Biaxial strain in the (111) plane as a control of the density in K2MoCl6 (Fm-3m)

We determine the biaxial strain in the (111) plane at which the density of K2MoCl6 (Fm-3m) reaches 2.769 g/cm³, within 0.004 g/cm³, using PBEsol calculations in GPAW. Calculations are available only at 0, +0.75, +1.5 and +2.25 %.

The first run, at 0 %, gives 2.826 g/cm³. It is known that stretching a crystal usually lowers its density. As the result was too high, the search moved to +0.75 % and obtained 2.798 g/cm³. A straight line through the two most recent points meets the target near +1.53 %. The run at +1.5 %, the nearest possible setting, yields 2.770 g/cm³. With this, the search for 2.769 g/cm³ is complete after three runs.